**Biaxial strain in the (0001) plane as a means of setting the density of Al2InN3 (P-3m1)**

The aim is to find the biaxial strain in the (0001) plane at which Al2InN3 (P-3m1) has a density of 6.080 g/cm³, to within 0.020 g/cm³. Calculations were carried out with PET-OMat-S in UPET. The setting may take the values -2, -1, 0, +1 and +2 % and no others.

The first run, at 0 %, gives 5.878 g/cm³.

So far the value is too low. It is known that stretching a crystal usually lowers its density. The search therefore continues with -2 %, and the result is 6.079 g/cm³.

This agrees with the target of 6.080 g/cm³ within the tolerance, and the search ends after two runs.